## Matching a target longitudinal speed of sound within a set of crystals that contain gadolinium

Which of 9 crystals that contain gadolinium has a longitudinal speed of sound of 6.3 km/s, within 0.1 km/s? To find out, we calculate the longitudinal speed of sound for one candidate after another with r2SCAN in the unnamed plane-wave code.

For guidance, the table below gives the known mean atomic mass of each candidate.

```
candidate,mean atomic mass (u)
Gd3YSc4O12 (Pm),46.62
Gd4BiSbO4 (P4/mmm),102.37
GdScO3 (Pnma),50.04
Gd2C (R-3m),108.84
GdGaO3 (R3c),54.99
GdY3Sc4O12 (Pm),39.79
GdYSc2O6 (Pmn2_1),43.21
Gd3GaO6 (R3),63.75
GdGa3O6 (C2/m),46.24
```

The choice is guided by a pattern seen in earlier results for crystals that contain gadolinium: a higher mean atomic mass mostly comes with a lower longitudinal speed of sound.

A first calculation for Gd2C gives a longitudinal speed of sound of 3.3 km/s. Below target. The next choice is GdGaO3, with a lower mean atomic mass of 54.99 u. Its result is 5.6 km/s. Below target. A candidate with a lower mean atomic mass is taken: GdYSc2O6, mean atomic mass = 43.21 u, giving 7.2 km/s. A straight line through the last two results puts the target at a mean atomic mass of about 49.84 u. Of the remaining candidates, GdScO3 comes nearest with 50.04 u, and it gives 6.7 km/s. The search is closed without a match. In the course of four runs, the computed results and the search rule together indicated that the crystal we want should have a mean atomic mass between 50.04 u and 54.99 u, yet none of the candidates still left to try has a mean atomic mass in that span. The closest we came was with GdScO3, at 6.7 km/s.